I searched for the biaxial strain in the (100) plane that gave Sn4TeSeS2 (C2/m) a volume per atom of 27.68 Å³ within 0.01 Å³, calculating each setting with PET-OMat-S in UPET. The set of settings open to calculation was -0.5, 0, +0.5 and +1 %, and nothing else.

The starting point was 0 %, and the run there gave 27.51 Å³. With the result too low, I used the fact that stretching a crystal usually gives it more volume to pick the side of the next step. +1 % gave 27.68 Å³. The result was within the tolerance, which ended the search after two runs.